Here the task is to find, among 8 crystals that contain antimony, a crystal with an effective electron mass of 0.469 mₑ, within 0.020 mₑ. The effective electron mass is calculated in VASP with TPSS, candidate by candidate. The structures entering these calculations are those obtained earlier by relaxation with PBE.

The table below lists the band gap of each candidate, taken from calculations made earlier.

| candidate | band gap (eV) |
|---|---|
| Hf2AgSbO6 (R3) | 3.0 |
| PbSbAsO6 (P312) | 2.0 |
| Al5Sb3As2 (R3m) | 0.7 |
| Li2TaSbO6 (R3) | 3.1 |
| BiSbO4 (Cmmm) | 0.9 |
| Ag6BiSbSe6 (R3) | 0.7 |
| TaSbO5 (Amm2) | 1.2 |
| Ta3SbO10 (Pm) | 1.7 |

Earlier results for crystals that contain antimony show that those with a larger band gap mostly have a larger effective electron mass. This relation guides the choice among the candidates. For Li2TaSbO6, the first candidate, the calculated effective electron mass is 0.679 mₑ. The result is too high. The next candidate therefore has a smaller band gap: Hf2AgSbO6, at 3.0 eV, which gives 1.180 mₑ. With Hf2AgSbO6, the value moved away from the target instead of toward it. Evidently the band gap is not the only factor, and the search goes on. To bring the value down, a crystal with a smaller band gap is needed. TaSbO5, with 1.2 eV, gives 0.463 mₑ. With this result the search is complete after three runs, and this crystal is the one sought.